It is to be determined at which share of Sn replaced by Pb the density of LaSn3 (Cu3Au type) reaches 8.418 g/cm³, within 0.100 g/cm³. This is answered by calculations with PBE in Quantum ESPRESSO. Runs are possible at the following settings only: 0, 33.3, 66.7 and 100 %.

A first calculation at 0 % yields 7.352 g/cm³.

The first run was made at the extreme setting of the range, and the value obtained there was too low. Only settings on one side remain, so 66.7 % is run next. It gives 9.316 g/cm³.

From a linear estimate based on the last two results, the target is expected near 36 %. The closest setting that can be used is 33.3 %, where 8.361 g/cm³ is obtained.

With this result inside the tolerance, the search is complete after three runs.